**Finding the biaxial strain in the (10-10) plane at which SiO2 (P6_222) reaches a target mean nearest-neighbour distance**

The mean nearest-neighbour distance of SiO2 (P6_222) should come to 1.613 Å, within 0.001 Å. Calculations in VASP with SCAN show at which biaxial strain in the (10-10) plane this happens. Runs are possible only at -1, 0, +1 and +2 %.

At 0 %, the first result is 1.606 Å. With the value too low, the search turns to +1 %, because stretching a crystal usually moves its atoms apart. The run gives 1.609 Å. The linear estimate from the last two runs is about +2.3 %. We run at +2 %, the closest available setting, and get 1.613 Å. This meets the target of 1.613 Å within the tolerance, and the search stops.